In this example, runs with PBEsol in VASP are made at different settings of strain along [110] under uniaxial stress until the transverse strain of MgCu4Sn (F-43m) lies within 0.050 % of 0.553 %. Runs can be carried out at -2, -1, +1 and +2 %, and at no other setting.

The search starts at +1 %. The result there is -0.250 %. The value so far is too low. Since a crystal that is stretched in one direction usually shrinks across it, the next setting is -1 %, which gives 0.264 %. From a linear estimate based on the last two runs, the target should be reached at roughly -2.1 %. The nearest available setting is -2 %, so the next run is made there. It gives 0.543 %. Since this value is within the tolerance, no further run is needed. In total, the search took three runs.